We look for the biaxial strain in its plane at which the minimum optical phonon frequency of MoS2 (single layer) reaches 275.01 cm⁻¹, within 0.60 cm⁻¹, using RPBE in SIESTA. Any run has to use one of -2.4, -1.2, 0, +1.2 and +2.4 %.

Starting at 0 %, the calculation yields 269.93 cm⁻¹. Since the result falls short and a single run cannot show the direction, we probe -2.4 %. The result is 276.07 cm⁻¹. The results at -2.4 % and 0 % enclose the target, so -1.2 % comes next and yields 273.27 cm⁻¹. The search ends without a match. Between the neighbouring settings -2.4 % and -1.2 % the results bracket 275.01 cm⁻¹, but both miss the tolerance. -2.4 % comes closest at 276.07 cm⁻¹. Interpolating linearly, the target would be reached at about -1.9 %.